## Finding the pressure that gives Pd (fcc) a wanted mean nearest-neighbour distance

The task: find the pressure at which Pd (fcc) has a mean nearest-neighbour distance of 2.7069 Å, to within 0.0040 Å. Each run is a PET-MAD-S 1.6 calculation in UPET. Only the settings 0, 5, 10, 15 and 20 GPa are available for runs.

At 0 GPa, the first result is 2.7615 Å.
So far the result is too high. We know that pressure usually brings the atoms closer together, so we move to 10 GPa and get 2.7166 Å.
That step went the right way but not far enough, so we go on to 15 GPa. It gives 2.6989 Å.
Neither 10 GPa nor 15 GPa lands within the tolerance, although their results lie on either side of 2.7069 Å. Of the two, 15 GPa comes closest, with 2.6989 Å. Linear interpolation suggests the target would be met at about 12.7 GPa.

The runs described above appear below in the same order as they were made.

| pressure (GPa) | mean nearest-neighbour distance (Å) |
|---|---|
| 0 | 2.7615 |
| 10 | 2.7166 |
| 15 | 2.6989 |